The target is a density of 5.484 g/cm³ for AlCu (C2/m), with a tolerance of 0.010 g/cm³. The biaxial strain in the (001) plane is varied, and each setting is calculated with PET-OMAD-S in UPET. Only the values 0, +1, +2 and +3 % can be sampled in the calculations.

We start at +3 %. The result is 5.310 g/cm³. The value is too low at this point. We moved to +1 %, since stretching a crystal usually lowers its density. The new value is 5.456 g/cm³. The last step went the right way but not far enough. The next run is at 0 %, further on, and gives 5.527 g/cm³. No setting meets the target. The settings 0 % and +1 % are neighbours, and the target of 5.484 g/cm³ lies between their results. Neither result is within the tolerance. The closest is +1 %, with 5.456 g/cm³. A straight line between the two results reaches the target at about +0.6 %.